Target for this search: a density of 6.308 g/cm³, within 0.200 g/cm³, among 9 crystals of two elements. Candidates are calculated in turn with PET-OMAD-S in UPET 0.3.1.

Below, each candidate is listed with its known mean atomic mass.

| candidate | structure | mean atomic mass (u) |
|---|---|---|
| MoP | P4/nmm | 63.46 |
| Ca2Sb | I4/mmm | 67.31 |
| Zr3N4 | Fd-3m | 47.10 |
| SnN3 | R-3m | 40.18 |
| Sn2C | P-3m1 | 83.14 |
| Nb2Te3 | C2/m | 113.72 |
| AgTe3 | Im-3m | 122.67 |
| BaHg3 | Cu3Au type | 184.78 |
| Mg2Sc | P6_3/mmc | 31.19 |

The choice of candidates draws on earlier results for crystals of two elements, in which those with a higher mean atomic mass mostly show a higher density.

For the first candidate, Mg2Sc, the density comes out at 2.256 g/cm³. Too low. Next is Nb2Te3, whose mean atomic mass of 113.72 u is higher, with a result of 7.941 g/cm³. Next, Sn2C is chosen, since its mean atomic mass of 83.14 u lies nearest to the 90.01 u given by a straight line through the last two results. It gives 6.205 g/cm³. Here the result is within the tolerance around the target 6.308 g/cm³, so this is the crystal sought.